Which of 12 crystals of four elements has a density of 5.1 g/cm³, within 0.2 g/cm³? We calculated the density with PBEsol in VASP, one candidate at a time. For each candidate, the table gives the known mean atomic mass.

| candidate | structure | mean atomic mass (u) |
|---|---|---|
| MnCrNi2As2 | Pm | 62.4 |
| SnPb2SeS2 | I4/mmm | 112.7 |
| CoPd3Si3Ge | Pm | 66.9 |
| Ti3Al2W3C4 | P-3m1 | 66.4 |
| Hg4Te2SeS | P3m1 | 146.1 |
| TaWCN | P31m | 97.7 |
| K2BiSbTe4 | C2/m | 114.9 |
| CoNi2PdSi8 | Cm | 42.3 |
| Cu4SiSnO8 | I-4 | 37.8 |
| HfZn2SiO6 | R3 | 43.3 |
| KAg2AsO4 | I-42m | 49.2 |
| Al2GaB3N6 | P3m1 | 20.0 |

For crystals of four elements, earlier results show that the density is mostly higher where the mean atomic mass is higher. The search made use of this.

Ti3Al2W3C4 was calculated first. It gives 9.1 g/cm³. The result exceeds the target. Al2GaB3N6, with its lower mean atomic mass of 20.0 u, gives 4.0 g/cm³. A straight line through the last two results puts the target at a mean atomic mass of about 30.0 u. Of the remaining candidates, Cu4SiSnO8 comes nearest (37.8 u). It gives 5.2 g/cm³. The result lies within the tolerance. This crystal is the one sought for a target of 5.1 g/cm³, found after three runs.